At which biaxial strain in the (010) plane does the minimum direct gap of SiSn3O8 (Pmmm) come to 0.84 eV, within 0.04 eV? The following runs with AM05 in SIESTA 5.4.2 settle this. All structures were first relaxed with PBE and then used as they were. The available settings are -2, -1, 0, +1 and +2 %. Calculations at any other setting cannot be requested.

We start at -2 % and obtain 0.92 eV. With the first result too high and the first setting already at the edge of the range, there is only one direction left to search. Running -1 % next gives 0.73 eV. The target of 0.84 eV lies between the results for -2 % and -1 %, which are neighbouring settings, but neither result is within the tolerance. The closer of the two is -2 %, with 0.92 eV. A straight line between the two results reaches the target at about -1.6 %.